My aim in this section is to find the biaxial strain in the (010) plane at which Al5In3Sb4As2P2 (Cm) attains a volume per atom of 27.5 Å³, to within 0.1 Å³. The calculations were done with PET-OMAD-S, using UPET. The available data are limited to the settings -0.8, 0, +0.8 and +1.6 %.

The run at +0.8 %, with which I began, gives 27.2 Å³. The value so far is too low. Since stretching a crystal usually gives it more volume, I move to +1.6 %, which gives 27.5 Å³. This lies within the tolerance of the target, so I end the search here, after two runs.